In this example we search among 16 crystals of space group I-4m2. The goal is a formation energy of -0.4701 eV/atom, within 0.1000 eV/atom. We run r2SCAN calculations in VASP 6.6.1, one candidate after another.

Earlier calculations give the volume per atom of each candidate. The table below lists these values.

\begin{tabular}{lr}
\hline
candidate & volume per atom (Å³) \\
\hline
TiMoC & 12.9 \\
AlIn2SbP2 & 26.5 \\
AlB2PN2 & 9.4 \\
LaSc2AlN4 & 12.8 \\
ScGeSbTe2Se2 & 28.1 \\
Nb2Ge2SnC & 20.4 \\
Hf2WSiO8 & 11.7 \\
Au4IN & 20.0 \\
ZrHf2TiN4 & 11.2 \\
Ta2Ge2SnC & 21.5 \\
Al2GaAs2P & 22.0 \\
Al2GaAsP2 & 21.2 \\
Al3SbAs2 & 25.0 \\
AlIn2SbN2 & 18.4 \\
TaAlSiGeO8 & 10.1 \\
GeBi2Se4 & 27.7 \\
\hline
\end{tabular}

For crystals of space group I-4m2, a larger volume per atom mostly goes with a higher formation energy. Earlier results show this. It helps us pick the next candidate. Our first choice is AlIn2SbP2. For it we obtain -0.3594 eV/atom. The value lies above the target. The next candidate should have a smaller volume per atom. Al3SbAs2 has 25.0 Å³, and it gives -0.4733 eV/atom. This crystal is the one we wanted. The search ends after two runs.